Adjustment of biaxial strain in the (001) plane to reach a set density for Li2HfO3 (C2/m)

For Li2HfO3 (C2/m), the biaxial strain in the (001) plane giving a density of 6.138 g/cm³, to within 0.020 g/cm³, was sought through a series of calculations with PET-OMAD-S in UPET. At no setting other than 0, +1, +2 and +3 % was a run possible.

At 0 %, the starting point, the result was 6.351 g/cm³. +1 % was tried next and gave 6.247 g/cm³. It had been chosen because the value was too high and because stretching a crystal usually lowers its density. The straight line through the two most recent results crossed the target near +2.0 %. At +2 %, the nearest available setting, the result was 6.144 g/cm³. The result lay within the tolerance around the target of 6.138 g/cm³, so no further run was made.